Finding a crystal with the wanted band gap among crystals that contain zirconium

Which of 12 crystals that contain zirconium has a band gap of 3.405 eV, within 0.100 eV? We calculate the band gap one candidate at a time with LDA in PySCF. The geometries come from an earlier relaxation with PBEsol. Below is the mean atomic mass for all candidates, known before the search starts.

```
candidate                  mean atomic mass (u)
KZr2BiO6 (P4/mmm)                         52.65
ZrTiPb2O6 (P4mm)                          64.95
ZrO2 (P4_2/mnm)                           41.07
Ba3ZrSn2O9 (P-3m1)                        58.98
ZrCu2Bi2 (P-3m1)                         127.26
ZrSe2 (P4_2/nmc)                          83.06
ZrSiC2 (R3m)                              35.83
Zr2Si3GeN8 (R3m)                          32.24
SrZrO3 (cubic perovskite)                 45.37
ZrTaGe2 (Pmm2)                           104.36
ZrCu2N2 (P-3m1)                           49.27
ZrHfSe4 (I-4m2)                           97.60
```

Past results for crystals that contain zirconium point the way: a higher mean atomic mass has mostly come with a smaller band gap, and the choice follows from that.

The search begins with SrZrO3. Its band gap is 3.147 eV. Too low a value calls for a lower mean atomic mass. The candidate ZrO2, with 41.07 u, is calculated next and gives 3.439 eV. We have our answer: ZrO2, with 3.439 eV. That took two runs.